Dependence of the density of AgGaS2 (I-42d) on biaxial strain in the (110) plane

For AgGaS2 (I-42d), the biaxial strain in the (110) plane is sought that gives a density of 4.445 g/cm³, with a tolerance of 0.020 g/cm³. All runs use PET-OMat-S in UPET. Calculations can be carried out at the following settings only: -3, -1.5, 0, +1.5 and +3 %.

An initial run at 0 % returns 4.538 g/cm³. At this stage the result is too high, and stretching a crystal usually lowers its density. Setting +3 % is therefore run next. It gives 4.379 g/cm³.

The last two runs, joined by a straight line, place the target at about +1.8 %. At +1.5 %, the nearest setting available, the result is 4.458 g/cm³. At +1.5 %, with 4.458 g/cm³, the target is met. The search took three runs.